At which shear strain ε_xy does the energy above the undeformed crystal of Al (fcc) reach 2.6 meV/atom, within 0.2 meV/atom? We answer this with r2SCAN calculations in the unnamed code. Runs can be performed at +0.29, +0.57, +0.86, +1.14, +1.43, +1.71 and +2 %, but not at any intermediate setting.

The first calculation, at +1.43 %, yields 1.7 meV/atom. Because the energy rises as the crystal is deformed further, a value that is too low points toward +2 %. That run gives 3.5 meV/atom. The target lies between the results at +1.43 % and +2 %, so we try +1.71 % in between, which gives 2.5 meV/atom. That result meets the target of 2.6 meV/atom within the tolerance, and we stop after three runs.

The runs are gathered in the table that follows, in the order they were performed.

```
strain (%)  energy above the undeformed crystal (meV/atom)
1.43                                                   1.7
2                                                      3.5
1.71                                                   2.5
```